Target: lattice parameter a of Zr2HfTiN4 (P2/m) equal to 5.677 Å within 0.010 Å, varying share of N replaced by S. Method PBEsol, code unnamed. There are no runs outside 0, 6.25, 12.5 and 25 %, so intermediate settings cannot be checked.

Starting at 0 % gives 5.453 Å. Result of the first run is too low, and it was taken at the outermost setting. The search therefore continues on the only side left, with 6.25 %, giving 5.501 Å. From a linear estimate the target lies at about 29.2 %, so next is 25 %, the closest available. It gives 5.675 Å. This meets the target within the tolerance. Total: three runs.